For MnInO3 (P6_3/mmc), the biaxial strain in the (0001) plane is sought at which a maximum atomic spin moment of 3.34 μB is obtained, with a tolerance of 0.01 μB. All runs were carried out with PBEsol in VASP. Runs can be carried out at -2.4, -1.6, -0.8 and 0 % and at no other settings.

The initial run is performed at 0 % and gives 3.38 μB.

Since the value at the extreme setting used first was too high, the search was continued on the only remaining side, with −1.6 %. A value of 3.34 μB was obtained. Since the deviation from 3.34 μB is within the tolerance, this setting was accepted and the search was terminated after two runs.